# Finding the strain along [001] under uniaxial stress at which GaInN2 (P-4m2) reaches a set minimum direct gap

This search looks for the strain along [001] under uniaxial stress that gives GaInN2 (P-4m2) a minimum direct gap of 0.148 eV, within 0.007 eV. All runs use PBEsol in Elk. The choice is limited to 0, +1.5, +3 and +4.5 %. Runs at other settings are not possible.

At 0 %, the first calculation gives 0.296 eV.

Run one was at an extreme setting. The value was above the target. Only one direction is left to search. +1.5 % was tried next. Result: 0.251 eV.

By a straight line through the last two results, the target lies near +4.9 %. +4.5 % is the closest setting available. It yields 0.148 eV.

This is close enough. The search is complete after three runs.